We ask what strain along [1-100] under uniaxial stress brings the volume per atom of SrGa2 (P6/mmm) to 24.911 Å³, allowing a deviation of 0.030 Å³. The answer is sought through calculations with PET-MAD-S 1.6 in UPET. At our disposal are runs at the settings -4.5, -3, -1.5 and 0 % and at no others, and it is within this set that the answer has to be found.

The search opens with a run at 0 %, which gives 25.363 Å³.

It is known that stretching a crystal usually gives it more volume. With the current value too high, this fixes the side on which the search must continue, and the run with −1.5 % returned 25.144 Å³.

A straight line through the last two runs reaches the target at about −3.1 %. The nearest available setting is −3 %, which gives 24.925 Å³.

This lies within the tolerance, and the search ends here.